**Finding the strain along [001] under uniaxial stress that gives TaP (I4_1md) a chosen transverse strain**

The question is at which strain along [001] under uniaxial stress the transverse strain of TaP (I4_1md) reaches 0.50 %, within 0.05 %. Calculations with HSE06 in the unnamed plane-wave code answer it. The calculations cover only the settings -2, -1, +1 and +2 %.

A first run is made at +2 %. The result is −0.47 %. The next run uses +1 % and gives −0.24 %. This choice follows from the last result, which was too low, and from the fact that a crystal that is stretched in one direction usually shrinks across it.

A straight line through the last two points crosses the target at about −2.2 %. The run at −2 %, the nearest setting, gives 0.52 %. This result, 0.52 % at −2 %, meets the target of 0.50 %. The search needed three runs.

The table that follows summarises the runs. Their order is the order of calculation.

```
strain (%)  transverse strain (%)
2                           −0.47
1                           −0.24
−2                           0.52
```